# A screen of crystals that contain gallium for a chosen volume per atom

We search 12 crystals that contain gallium for one with a volume per atom of 12.352 Å³ to within 0.600 Å³, running r2SCAN calculations in VASP 6.6.1 one candidate at a time. Here are the candidates together with their known mean atomic mass.

```
candidate	mean atomic mass (u)
GaBi (wurtzite)	139.4
Ta3Nb3GaPt (R3)	135.8
GaInCu2O4 (C2/m)	47.0
Al5GaSb4As2 (Pm)	70.1
AlGa3In6P10 (C2)	61.7
Sc2GaInN4 (P2/m)	41.3
Ga5Hg (P-6m2)	91.5
Al7Ga2InSb6As4 (Pm)	73.7
Sc2GaN3 (P6_3/mmc)	33.6
GaBSbN (Pmn2_1)	54.1
SrLaGa8 (C2/m)	78.4
Al2GaIn2SbAs4 (Cm)	77.5
```

Among crystals that contain gallium, a higher mean atomic mass has mostly gone with a larger volume per atom in earlier results, which helps us decide what to try.

We start with Sc2GaInN4, whose volume per atom comes out as 11.297 Å³. Too low. We move to GaInCu2O4, whose mean atomic mass is higher at 47.0 u, and get 12.353 Å³. With this result within the tolerance, we have found our crystal after two runs in total.